Target: a longitudinal speed of sound of 7.039 km/s for CaS (rock salt), within 0.020 km/s. The setting varied is pressure, and the longitudinal speed of sound is calculated with PBEsol using VASP 6.6.1. Only the following settings can be checked: 0, 1, 2, 3 and 4 GPa.

Run 1 was made at 0 GPa and gave 6.632 km/s.

The first run used the setting at one end of the range, and its value came out too low. Only settings on one side remain, so 2 GPa is next. It gives 6.855 km/s.

On a linear estimate the target lies at about 3.7 GPa. Running at the nearest available setting, 4 GPa, yields 7.048 km/s.

This lies within tolerance of the target of 7.039 km/s, and the search ends after three runs.